Among 11 crystals that contain aluminium, one with a Young's modulus of 123.52 GPa is sought. The tolerance is 10.00 GPa. Candidates are calculated one after the other with PBE+D3(BJ) in VASP. Earlier calculations give the volume per atom of each candidate. The table lists them.

```
candidate,volume per atom (Å³)
Al3SbAs2 (I-4m2),24.79
AlHO2 (Pnnm),6.96
Al2BiAs (P-4m2),27.11
AlP (zinc blende),20.24
Al2SeS (P6_3mc),22.95
Al4Te2SeS (Cm),26.69
Al4Te2SeS (Pm),26.72
Al3As2P (I-4m2),21.89
NbAlAs2Br2 (Pm),23.66
Al2SbAs (P-4m2),25.85
AlHO2 (Pmn2_1),7.08
```

Earlier results cover crystals that contain aluminium. In them, a lower Young's modulus usually accompanies a larger volume per atom. That trend guides which candidate comes next.

Al4Te2SeS (Pm) is calculated first. Its Young's modulus is 40.00 GPa.

Too low. The next pick is Al2SeS, whose volume per atom is smaller, at 22.95 Å³. The result is 48.86 GPa.

That is too low. The next candidate has a smaller volume per atom. It is Al3As2P, with a volume per atom of 21.89 Å³. It gives 108.11 GPa.

The result is below the target. So a crystal with a smaller volume per atom comes next: AlP, at 20.24 Å³. It yields 120.55 GPa.

That is the crystal looked for. No further candidates are needed.